### Search among crystals with the antifluorite structure for a target maximum zone-centre phonon frequency without LO shift

Using the unnamed code and HISS, the maximum zone-centre phonon frequency without LO shift is calculated for candidates from a set of 8 crystals with the antifluorite structure, one at a time, until a value within 9 cm⁻¹ of 283 cm⁻¹ is found. Values of mean nearest-neighbour distance for all candidates are available from earlier calculations and are given in the table.

| candidate | mean nearest-neighbour distance (Å) |
|---|---|
| Mg2Si | 2.7413 |
| Cd2Si | 2.7755 |
| Al2Co | 2.4096 |
| Zn2Si | 2.5443 |
| In2Pd | 2.7621 |
| In2Au | 2.8362 |
| Be2Si | 2.2820 |
| In2Ag | 2.8724 |

In earlier results for crystals with the antifluorite structure, crystals with a larger mean nearest-neighbour distance mostly had a lower maximum zone-centre phonon frequency without LO shift, and this is used to direct the search. Candidate 1: Cd2Si. Calculated maximum zone-centre phonon frequency without LO shift: 183 cm⁻¹. To raise the result, Mg2Si is chosen, whose mean nearest-neighbour distance is smaller (2.7413 Å). Its value is 285 cm⁻¹. This crystal is the one sought, and the search ends.